**A search among crystals of space group R3 for a given minimum optical phonon frequency**

Calculations with MACE-MPA-0 in MACE 0.3.16, one candidate at a time, are to find which of 12 crystals of space group R3 has a minimum optical phonon frequency of 75 cm⁻¹ within 4 cm⁻¹.

Earlier calculations supply the volume per atom of the candidates, which the table below collects.

```
candidate,volume per atom (Å³)
Li2BiAsO6,11.426
HfTiCd2O6,13.167
LaRuBi2O6,15.358
Be4InAu3,13.584
LiPb2BiO6,14.443
Ti2GaCuO6,10.557
FeRuBi2O6,12.995
Ni3Si4Ge,12.894
LuScAl2O6,10.634
Mg2HfTiO6,11.212
Li2TaSbO6,10.839
ZnCdGePbO6,12.324
```

Among crystals of space group R3, a larger volume per atom has mostly come with a lower minimum optical phonon frequency in earlier results, which guides the selection. First, Li2BiAsO6 is calculated, giving 104 cm⁻¹. Since the result lies above the target, the next candidate should have a larger volume per atom. The choice is ZnCdGePbO6 (12.324 Å³), giving 93 cm⁻¹. A linear estimate from the last two results places the target near a volume per atom of 13.793 Å³. The closest remaining candidate is Be4InAu3 (13.584 Å³), which gives 61 cm⁻¹. The last two results, joined by a straight line, point to a volume per atom of about 13.033 Å³. Of the remaining crystals, FeRuBi2O6, with 12.995 Å³, is closest and gives 75 cm⁻¹. This crystal is therefore the one sought, found after four runs.